### Locating a prescribed phonon-limited hole mobility at 300 K within crystals with the half-Heusler structure that contain platinum

This search runs through 8 crystals with the half-Heusler structure that contain platinum one at a time, calculating the phonon-limited hole mobility at 300 K with r2SCAN in VASP 6.6.1, until one gives 870 cm²/(V s) within 30 cm²/(V s). The mobility also draws on other calculations: HSE06 bands from VASP, and GGA electron–phonon couplings from Quantum ESPRESSO.

Known values of the band gap, from previous calculations, for all candidates:

```
candidate  band gap (eV)
NbGaPt             0.725
TaAlPt             0.825
TaGaPt             1.258
TiPtSn             0.985
ZrPtGe             1.361
TiPtSi             1.102
NbInPt             0.707
TiPtGe             1.095
```

Previous results on crystals with the half-Heusler structure that contain platinum indicate that the phonon-limited hole mobility at 300 K is mostly lower when the band gap is larger. This trend directs the search. For TaAlPt, the first candidate, the phonon-limited hole mobility at 300 K is 275 cm²/(V s). Too low. A crystal with a smaller band gap is chosen, NbInPt (0.707 eV), and gives 867 cm²/(V s). This crystal is the one sought, and the search stops after two runs.